Which of these 10 films that contain magnesium has a surface energy of 1.47 J/m², to within 0.04 J/m²? We work through them one at a time with r2SCAN in the unnamed plane-wave code. The table below lists the mean nearest-neighbour distance of each candidate, taken from earlier calculations.

| candidate | crystal structure | film | mean nearest-neighbour distance (Å) |
|---|---|---|---|
| MgZnSe2(10-10) | R-3m | 7.7 Å | 2.4522 |
| Mg4ZnO5(010) | Immm | 4.2 Å | 2.0992 |
| Mg2PtSn(0001) | P6_3/mmc | 16.9 Å | 2.7153 |
| Mg2C(110) | antifluorite | 3.8 Å | 2.2152 |
| Mg2InCuS4(100) | I-42m | 5.6 Å | 2.3872 |
| MgCdS2(11-20) | P3m1 | 6.1 Å | 2.4209 |
| MgSc2N(10-10) | P6_3/mmc | 13.9 Å | 2.4158 |
| MgSiO3(11-20) | R-3 | 4.7 Å | 1.7524 |
| MgZnTe2(110) | I-42d | 11.1 Å | 2.6506 |
| Sr2MgSb2(100) | Cmc2_1 | 7.1 Å | 2.9877 |

For films that contain magnesium, earlier results show a surface energy that is mostly lower where the mean nearest-neighbour distance is larger. We let this guide which candidate to try.

For MgCdS2(11-20), the first candidate, the surface energy is 0.56 J/m². Too low. The next candidate is MgSiO3(11-20), with a smaller mean nearest-neighbour distance of 1.7524 Å, and it gives 1.45 J/m². The result lies within the tolerance, so this crystal is the one we wanted.